A crystal with a set volume per atom among crystals of the CsCl type

Which of 12 crystals of the CsCl type has a volume per atom of 12.66 Å³, within 0.20 Å³? Volume per atom is calculated one candidate at a time with WC in Quantum ESPRESSO. Each candidate with its known mean atomic mass:

```
candidate,mean atomic mass (u)
FeMo,75.90
AlCo,42.96
NbV,71.92
LaZn,102.14
NiGe,65.66
ZnCu,64.46
TaW,182.39
ZnAg,86.62
MnNi,56.82
AlRu,64.03
FeRh,79.38
ZrRu,96.15
```

Earlier results for crystals of the CsCl type show that those with a higher mean atomic mass mostly have a larger volume per atom. This guides the choice.

First candidate: LaZn, volume per atom 25.14 Å³.

The result is too high, so AlCo follows, its mean atomic mass lower at 42.96 u. Result 11.24 Å³.

Linear estimate from the last two results: mean atomic mass about 49.01 u. Closest remaining is MnNi, at 56.82 u, giving 11.85 Å³.

The last two results, joined by a straight line, reach the target at a mean atomic mass of approximately 75.22 u. The next candidate is therefore FeMo (75.90 u), giving 13.17 Å³.

By a straight line through the last two points, the target lies near 68.53 u in mean atomic mass. NiGe (65.66 u) is nearest and gives 12.63 Å³.

This is the crystal sought, found after five runs.